The search covers 15 crystals that contain magnesium. Its aim is an elastic constant C12 of 72 GPa, within 4 GPa. Each step is one calculation with SevenNet-l3i5+D3(BJ) in SevenNet. The table below lists one value per candidate. That value is the formation energy, taken from earlier calculations.

| candidate | structure | formation energy (eV/atom) |
|---|---|---|
| BaMgTeSe | R3m | −1.447 |
| Mg2CdHg2S5 | I-4m2 | −0.810 |
| Mg4Al6SO12 | I-43m | −2.855 |
| Mg2GeSnO6 | R3 | −2.170 |
| MgTiO3 | cubic perovskite | −2.558 |
| MgHgTeSe | R3m | −0.520 |
| MgCdSn2O6 | R3 | −1.845 |
| Mg2TiSiO6 | R3 | −2.884 |
| Mg4Cd3Se3S4 | R3m | −1.042 |
| MgCd3Te2Se2 | P3m1 | −0.560 |
| MgZn3HgS5 | R3m | −0.843 |
| Li2MgSb2O7 | I4/mmm | −1.740 |
| MgZn2Cd3Te6 | P3m1 | −0.429 |
| MgGeO3 | P4mm | −1.950 |
| Mg3Sb2 | P-3m1 | −0.339 |

The choice of candidate follows a rule for crystals that contain magnesium. In earlier results, a higher formation energy mostly came with a lower elastic constant C12.

First, MgZn2Cd3Te6 is calculated. It gives 36 GPa.

The value is too low. The search moves to a lower formation energy. For Mg4Cd3Se3S4, with −1.042 eV/atom, the result is 44 GPa.

The result falls short. Next comes Li2MgSb2O7, with a lower formation energy of −1.740 eV/atom. The calculation gives 69 GPa.

This crystal is the one that was looked for.